So we have 10 crystals that contain arsenic to pick from. Target mean nearest-neighbour distance: 2.2693 Å, tolerance 0.0080 Å. Calculations are PBEsol in VASP 6.6.1, one crystal at a time.

The table lists the mean atomic mass for each candidate. We have those numbers already.

| candidate | structure | mean atomic mass (u) |
|---|---|---|
| In3AsPN | Imm2 | 77.39 |
| Al5GaSbAs5 | Pm | 58.42 |
| BeSiAs2 | I-42d | 46.74 |
| V4MoAs4C | P3m1 | 61.14 |
| AlIn5As4N2 | Pmm2 | 77.40 |
| AlB4AsP4 | Imm2 | 26.90 |
| LaPd2As2 | I4/mmm | 100.32 |
| Al3In2AsP4 | R3m | 50.94 |
| AlGa4As4N | I-4m2 | 61.96 |
| Al8AsP7 | Cm | 31.72 |

Here is a useful trend. Among crystals that contain arsenic, when the mean atomic mass is higher, the mean nearest-neighbour distance is mostly larger too. Earlier results show this. We follow it.

Let's begin with In3AsPN. We get 2.3982 Å. That's above the target. We go for a lower mean atomic mass: V4MoAs4C, with 61.14 u. Result: 2.3849 Å. Above target. Next is Al3In2AsP4, whose mean atomic mass is lower, at 50.94 u. We get 2.4043 Å. With Al3In2AsP4 we drifted away from the target. So there's more to it than the mean atomic mass. Let's continue. To bring the value down we choose a lower mean atomic mass: AlB4AsP4 has 26.90 u and gives 2.0159 Å. Linear estimate: a mean atomic mass of about 42.58 u. Closest remaining: BeSiAs2, at 46.74 u. Value: 2.2746 Å. That is close enough to 2.2693 Å. We are done after five runs.